**Matching a target ionisation energy within a set of sheets that contain iodine**

In this example we have 14 sheets that contain iodine and want to find one whose ionisation energy is 6.45 eV, within 0.05 eV. The ionisation energy is calculated for one candidate at a time, using LDA in CP2K 2026.2. Before we start, it helps to look at what earlier calculations tell us. The following table gives the band gap for each candidate.

| candidate | form | band gap (eV) |
|---|---|---|
| SbI3 | 2 layers | 2.011 |
| ZnHgI4 | single layer | 1.075 |
| BiSbI6 | single layer | 2.240 |
| GeSnPI | single layer | 1.015 |
| InI3 | single layer | 1.668 |
| TiPbI3Cl3 | single layer | 1.218 |
| Bi2PICl2 | single layer | 1.066 |
| YBiI6 | 2 layers | 2.828 |
| LaIO | single layer | 3.784 |
| CdI2 | 3 layers | 2.180 |
| MnI2 | single layer | 0.976 |
| BiI3 | 3 layers | 2.267 |
| ZrI2 | single layer | 0.418 |
| CrI3 | single layer | 1.152 |

For sheets that contain iodine, earlier results suggest that a larger band gap usually goes together with a higher ionisation energy. This gives us a useful hint about which candidate to try next. The first candidate is ZrI2, and the calculation gives an ionisation energy of 4.24 eV. The result is too low. Following our rule, we turn to LaIO, which has a larger band gap of 3.784 eV, and obtain 6.83 eV. To bring the value down toward the target, we pick a crystal with a smaller band gap, namely YBiI6 with 2.828 eV. It yields 6.56 eV. From a linear estimate based on the last two results, the target lies at a band gap of about 2.439 eV. Among those left, BiI3 is nearest (2.267 eV) and gives 6.45 eV. Since this result falls within the tolerance, we have found the crystal that matches 6.45 eV, after four runs.